The question is which share of Ag replaced by In gives LiAg3 (Cu3Au type) a mean nearest-neighbour distance of 3.0654 Å, to within 0.0200 Å. I answered it with PET-OMat-S calculations in UPET. Runs are only available at 0, 66.7, 83.3 and 100 %.

At 100 % the result is 3.2364 Å. The value from the first run, at the edge of the available settings, is too high. That leaves one direction only, and 66.7 % gives 3.0632 Å. That is close enough, so the search stops after two runs.